At which biaxial strain in the (001) plane does the minimum direct gap of BiSCl (Pnma) come to 1.74 eV, within 0.01 eV? I used LDA calculations in CP2K 2026.2 to find out. I can only run the calculation at the following settings: -1, -0.5, 0, +0.5 and +1 %.

At 0 %, the first run gives 1.68 eV. Since the result is too low and one run cannot show the direction, I ran a second calculation at -0.5 %. The result is 1.71 eV. Drawing a straight line through the last two points puts the target at about -1.00 %. At -1 %, the closest available setting, the result is 1.74 eV. The result meets the target of 1.74 eV within the tolerance, so the search ends after three runs.